### Searching films with (001) faces for a specified ionisation energy

The task is to find which of 10 films with (001) faces has an ionisation energy of 4.635 eV, within 0.100 eV. The ionisation energy is calculated for one candidate at a time with RPBE in SIESTA. The calculations used structures previously relaxed with PBE. Values of band gap for the candidates, as obtained in earlier calculations, are collected below.

```json
[
  {"candidate": "Sc2AlN3(001)", "crystal structure": "I4/mmm", "film": "6.5 Å", "band gap (eV)": 0.800},
  {"candidate": "MoPbO4(001)", "crystal structure": "I4_1/a", "film": "12.3 Å", "band gap (eV)": 2.788},
  {"candidate": "SrZrO3(001)", "crystal structure": "Pnma", "film": "5.8 Å", "band gap (eV)": 3.659},
  {"candidate": "HfO2(001)", "crystal structure": "P2_1/c", "film": "10.5 Å", "band gap (eV)": 4.357},
  {"candidate": "HfSiO4(001)", "crystal structure": "I4_1/a", "film": "5.3 Å", "band gap (eV)": 4.456},
  {"candidate": "ScTaO4(001)", "crystal structure": "P2/c", "film": "5.1 Å", "band gap (eV)": 2.979},
  {"candidate": "ScAlO3(001)", "crystal structure": "C2/m", "film": "12.8 Å", "band gap (eV)": 3.834},
  {"candidate": "MgTi2O5(001)", "crystal structure": "Cmcm", "film": "10.1 Å", "band gap (eV)": 2.162},
  {"candidate": "Ag2CO3(001)", "crystal structure": "P2_1/m", "film": "5.0 Å", "band gap (eV)": 1.579},
  {"candidate": "Ag2Te(001)", "crystal structure": "P2_1/c", "film": "7.7 Å", "band gap (eV)": 0.643}
]
```

Among films with (001) faces, a larger band gap has in earlier results mostly gone with a higher ionisation energy, and the choice is made accordingly.

The first candidate is ScTaO4(001), with a calculated ionisation energy of 6.536 eV.

This is above the target, so a crystal with a smaller band gap is taken next: Sc2AlN3(001), with a band gap of 0.800 eV. It gives 2.617 eV.

A linear estimate from the last two results puts the target near a band gap of 1.922 eV. The nearest remaining candidate is MgTi2O5(001) (2.162 eV), which yields 5.704 eV.

From the last two results, a linear estimate locates the target at a band gap of about 1.690 eV. Ag2CO3(001), at 1.579 eV, is the closest candidate left and gives 5.553 eV.

The band gap of the wanted crystal is expected to lie between 0.800 eV and 1.579 eV, according to the results to date and the rule that guided the search. No untried candidate falls within these bounds, so the search ends here. The closest value, 5.553 eV, was obtained for Ag2CO3(001).